This report tracks a search for the pressure that brings the lattice parameter b of Si2GeN4 (P2_1/m) to 2.9446 Å within 0.0030 Å, using PBEsol in VASP 6.6.1. Runs are possible only at 0, 5, 10 and 15 GPa.

Run 1 at 0 GPa gives 2.9649 Å.

It is known that pressure usually shortens the lattice parameters. With the value too high, the next setting is 5 GPa, and it gives 2.9459 Å. The result meets the target of 2.9446 Å within tolerance, and the search is complete.